For Si5GeN8 (Cc), the biaxial strain in the (001) plane is varied until the band gap is within 0.1 eV of 6.2 eV. All runs use GLLB-SC in GPAW. Input structures: relaxed with r2SCAN. No runs are provided outside the set -1, 0, +1 and +2 %.

At 0 %, the first calculation yields 6.6 eV. The result is too high. A second point at +2 % is needed to establish the direction. It gives 6.0 eV.

A linear estimate based on the last two runs gives +1.3 %. The closest available setting is +1 %. It yields 6.3 eV. With 6.3 eV at +1 %, the target of 6.2 eV is met after three runs.